## Which of the molybdenum-doped crystals that contain silicon has the required substitution energy?

The task is to find, among 8 molybdenum-doped crystals that contain silicon, a crystal whose substitution energy is 2.01 eV within 0.04 eV. Each candidate is calculated in turn with PBE, using the unnamed code.

The table below gives the change in volume per atom of each candidate, taken from earlier calculations.

| candidate | crystal structure | defect | change in volume (%) |
|---|---|---|---|
| V5Si3 | P6_3/mcm | Mo-doped, cell of 32 atoms | 0.85 |
| Ti3NbSi8 | Cm | Mo-doped, cell of 24 atoms | -0.01 |
| NbSiC2 | P3m1 | Mo-doped, cell of 32 atoms | -0.84 |
| Zr2HfTiSi4 | Pm | Mo-doped, cell of 32 atoms | -1.54 |
| ZrSi2 | Cmcm | Mo-doped, cell of 30 atoms | -1.61 |
| HfTi3Si3Ge | Pm | Mo-doped, cell of 32 atoms | -0.38 |
| TiWSi2 | P-6m2 | Mo-doped, cell of 36 atoms | -0.02 |
| TiTaSi4 | F222 | Mo-doped, cell of 36 atoms | -0.31 |

Among molybdenum-doped crystals that contain silicon, a larger change in volume per atom has mostly gone with a lower substitution energy in earlier results, and this guides which candidate to try.

Starting with Mo-doped V5Si3, the calculation gives 0.62 eV.

The result is below the target. The next candidate should have a smaller change in volume per atom, and Mo-doped NbSiC2, at -0.84 %, gives 0.70 eV.

To bring the value up, we move to Mo-doped ZrSi2, whose change in volume per atom of -1.61 % is smaller. Its result is 2.03 eV.

This is the crystal we were looking for, so the search ends here.